**Finding the strain along [001] under uniaxial stress that gives Ba6ZrSnO2 (P4/mmm) the wanted density**

Using LDA in VASP, I search for the strain along [001] under uniaxial stress at which the density of Ba6ZrSnO2 (P4/mmm) equals 5.75 g/cm³, within 0.01 g/cm³. I can only run the calculation at the following settings: 0, +1, +2 and +3 %.

A run at +1 % comes first, and it yields 5.72 g/cm³. My result is too low at this point. Since stretching a crystal usually lowers its density, the next setting should be 0 %. It gives 5.75 g/cm³. That meets the tolerance, and the search is complete.